Which of 8 crystals of space group I-42d has a band gap of 0.50 eV, within 0.03 eV? The band gap is calculated with PBEsol+D3(BJ) in SIESTA, one candidate at a time. From earlier calculations, the candidates have the following values of formation energy.

<table>
<tr><th>candidate</th><th>formation energy (eV/atom)</th></tr>
<tr><td>MgHgTe2</td><td>-0.384</td></tr>
<tr><td>MgHgS2</td><td>-0.933</td></tr>
<tr><td>GaCuTe2</td><td>-0.072</td></tr>
<tr><td>ZnGeAs2</td><td>-0.041</td></tr>
<tr><td>MgSiP2</td><td>-0.369</td></tr>
<tr><td>MgGeAs2</td><td>-0.180</td></tr>
<tr><td>MgPbP2</td><td>0.012</td></tr>
<tr><td>GaCuS2</td><td>-0.724</td></tr>
</table>

Previous calculations on crystals of space group I-42d show a tendency for the band gap to be smaller when the formation energy is higher, and this informs the selection.

1. Starting with MgHgTe2, the result is 1.02 eV.
2. The value lies above the target. The next candidate has a higher formation energy: MgPbP2, at 0.012 eV/atom, which gives 0.51 eV.

At 0.51 eV, the result for MgPbP2 meets the target of 0.50 eV, and the search ends after two runs.